Selection of a crystal with a chosen band gap from crystals that contain oxygen

The goal is a crystal with a band gap of 5.8 eV, within 0.1 eV, from among 9 crystals that contain oxygen. Each candidate is computed separately using MS2 in GPAW. All structures had been relaxed with PBEsol before these calculations. Known values of mean atomic mass for the candidates are listed below.

```json
[
  {"candidate": "In2O3", "structure": "R-3c", "mean atomic mass (u)": 55.5},
  {"candidate": "MgZn3O4", "structure": "P-43m", "mean atomic mass (u)": 35.6},
  {"candidate": "Li4SiO4", "structure": "Cmcm", "mean atomic mass (u)": 13.3},
  {"candidate": "LaCe2O3", "structure": "P-3m1", "mean atomic mass (u)": 77.9},
  {"candidate": "ScCuTeO", "structure": "Pmm2", "mean atomic mass (u)": 63.0},
  {"candidate": "Ga2O3", "structure": "R3m", "mean atomic mass (u)": 37.5},
  {"candidate": "VIn2PO8", "structure": "Amm2", "mean atomic mass (u)": 36.6},
  {"candidate": "Li2MnSiO4", "structure": "I-42m", "mean atomic mass (u)": 20.1},
  {"candidate": "Ta2NbSbO10", "structure": "Pm", "mean atomic mass (u)": 52.6}
]
```

Previous results for crystals that contain oxygen relate the two properties. Those with a higher mean atomic mass mostly have a smaller band gap, and this directs the choice.

Starting with LaCe2O3, the result is 0.0 eV.

The value lies below the target. Next comes Li4SiO4, which has a lower mean atomic mass, namely 13.3 u, and gives 5.8 eV.

This crystal fulfils the condition. The search ends after two runs.